The search runs over 8 crystals of space group P2/c. The target transverse speed of sound is 2.21 km/s, within 0.06 km/s. One candidate at a time gets a PET-MAD-S 1.6 calculation in UPET 0.3.1.

The mean atomic mass is available for all candidates. Here are the values:

<table>
<tr><th>candidate</th><th>mean atomic mass (u)</th></tr>
<tr><td>CsSbSe2</td><td>103</td></tr>
<tr><td>LaSiGe</td><td>80</td></tr>
<tr><td>AlAgTe2O8</td><td>43</td></tr>
<tr><td>CaCuAuSn2</td><td>108</td></tr>
<tr><td>KSbSe2</td><td>80</td></tr>
<tr><td>Mg3SbAs</td><td>54</td></tr>
<tr><td>AuPdSn8</td><td>125</td></tr>
<tr><td>AlAgMo2O8</td><td>38</td></tr>
</table>

Among crystals of space group P2/c, earlier results link the two properties. A higher mean atomic mass mostly comes with a lower transverse speed of sound. That guides the next choice. We start with LaSiGe. The result is 1.83 km/s. The value is below the target. Next comes a crystal with a lower mean atomic mass: Mg3SbAs, at 54 u. Its result is 2.22 km/s. That result falls inside the tolerance. The search ends here with this crystal, after two runs.